At which biaxial strain in the (100) plane does the mean nearest-neighbour distance of ScAl2InN4 (Pm) reach 1.949 Å, within 0.001 Å? Calculations with SevenNet-l3i5+D3(BJ) in SevenNet 0.13.0 answer this. Runs are possible only at 0, +0.5, +1 and +1.5 %.

The search starts at 0 %. The result is 1.941 Å. So far the value is too low. It is known that stretching a crystal usually moves its atoms apart. This points to +0.5 % as the next setting. The result is 1.945 Å.

Joined by a straight line, the last two runs reach the target at about +1.00 %. So the next run is at +1 %, the nearest setting available. It gives 1.949 Å. This is within the tolerance. The search ends.